This section finds the biaxial strain in the (001) plane at which the mean nearest-neighbour distance of Sr2ZrSnO6 (I4/m) comes to 2.181 Å, within 0.001 Å, using calculations with r2SCAN in VASP 6.6.1. Calculations are available only at -0.75, 0, +0.75 and +1.5 %.

The calculation at -0.75 %, the first in the series, gives 2.167 Å. So far the value is too low. It is known that stretching a crystal usually moves its atoms apart, and this points to +0.75 % as the next setting. The calculation there gives 2.177 Å. Drawing a straight line through the last two results puts the target near +1.35 %. The run is made at +1.5 %, the nearest available setting, and gives 2.181 Å. Since the value is now within the tolerance, no further runs are needed. The search took three runs in all.